## Going through crystals that contain aluminium to match a band gap

Which of 14 crystals that contain aluminium has a band gap of 1.108 eV, within 0.100 eV? To find out, we run WC calculations in Quantum ESPRESSO, one candidate per run. Just so it's clear where the structures come from, they had been relaxed with PBE beforehand, not with the method used for these values. What we have to start with is the mean atomic mass of each one:

```
candidate,mean atomic mass (u)
La2AlBiO6 (P4/mmm),60.98
Al2CuPt (P4mm),78.15
HfAl2PbO6 (Imm2),53.56
Sc2Al3BN6 (P3m1),22.14
Y2AlGaN4 (P3m1),41.32
Al2CoRh (P4/mmm),53.95
Al4BiP3 (Amm2),51.23
AlGa2AsP2 (P3m1),50.55
ScAl2BSb4 (P3m1),74.60
LuAlGa2O6 (Cm),43.74
Al4Ga3As7 (R3m),60.11
TaAlO4 (Cmmm),45.32
Sc2AlInO6 (Cm),32.77
AlGa2InSb4 (P3m1),96.04
```

Going by earlier results for crystals that contain aluminium, those whose mean atomic mass is higher mostly have a band gap that is smaller. That steers the next pick. First up is AlGa2InSb4, at 0.000 eV. Below the target. Next is Al2CuPt, whose mean atomic mass is lower at 78.15 u, giving 0.000 eV. The result lies below the target. The next candidate therefore has a lower mean atomic mass, namely La2AlBiO6 at 60.98 u, and gives 0.000 eV. This undershoots. The search turns to TaAlO4, whose mean atomic mass is lower at 45.32 u. The result is 1.836 eV. A linear estimate from the last two results suggests a mean atomic mass of roughly 51.53 u. The nearest remaining candidate is Al4BiP3, with 51.23 u, and it gives 0.000 eV. A straight line through the last two results puts the target at a mean atomic mass of about 47.66 u. Of the candidates left, AlGa2AsP2 is nearest, at 50.55 u, and gives 1.066 eV. Here we have it: this crystal is the one we wanted.